PBE calculations in Quantum ESPRESSO 7.5 locate the biaxial strain in the (111) plane that gives NaBr (rock salt) a minimum direct gap of 3.996 eV, within 0.006 eV. We can run calculations only at -1.5, -0.75, 0, +0.75 and +1.5 %.

We start at 0 % and obtain 4.056 eV. With the value too high and only one run done, we test +1.5 % to find the direction. It returns 3.938 eV. A linear estimate from the last two results points to roughly +0.76 %, so the next run goes to +0.75 %, the closest available setting, and returns 3.997 eV. This is close enough to 3.996 eV to meet the tolerance, so no further runs follow.

All runs described so far appear in the table below in the order they were made.

| strain (%) | minimum direct gap (eV) |
|---|---|
| 0 | 4.056 |
| 1.5 | 3.938 |
| 0.75 | 3.997 |